Target: a band gap of 1.30 eV for Cd4Te2SeS (Pmm2), within 0.07 eV, to be reached by adjusting the share of Cd replaced by Mg. Runs use PBEsol in GPAW 26.7.0. Calculations are available at 0, 25, 50, 75 and 100 % and at no other settings.

First run at 100 % gives 1.73 eV.

Since the first run was at the end of the range and already came out too high, the search can move in one direction only. 75 % gives 1.49 eV.

A straight line through the last two runs reaches the target at about 55 %. The nearest available setting is 50 %, which gives 1.14 eV.

No setting meets the target of 1.30 eV. The results of 50 % and 75 %, neighbouring settings, lie on either side of it, but neither is within the tolerance. Closest is 50 %, with 1.14 eV. A straight line between the two results reaches 1.30 eV at about 61 %.